### Tuning the band gap of InAlN2 (P3m1) through the biaxial strain in the (0001) plane

The task was to set the biaxial strain in the (0001) plane so that InAlN2 (P3m1) had a band gap of 2.076 eV, within 0.005 eV. Calculations with GLLB-SC in GPAW 26.7.0 answered it. The geometries came from an earlier relaxation with PBEsol. Runs were possible only at -0.8, 0, +0.8 and +1.6 %.

The first run was at 0 %. It gave 2.047 eV.

The result fell short. We needed a second point, so we ran at +0.8 %. The value was 2.076 eV. That fell within the tolerance. No further run was needed.